Calculations with PBEsol in VASP are used to find the share of Ru replaced by Co at which HfRuB (P-62m) attains a formation energy of -0.7279 eV/atom, to within 0.0030 eV/atom. Runs can be carried out at 0, 33.3, 66.7 and 100 %, and at no other setting.

Starting at 33.3 %, the calculation returns -0.7604 eV/atom.

The value is below the target, but one result cannot show how the setting should change. A second run at 66.7 % gives -0.7372 eV/atom.

The last step did not go far enough, so 100 % follows, with a result of -0.7264 eV/atom.

With the result inside the tolerance, the search is complete after three runs.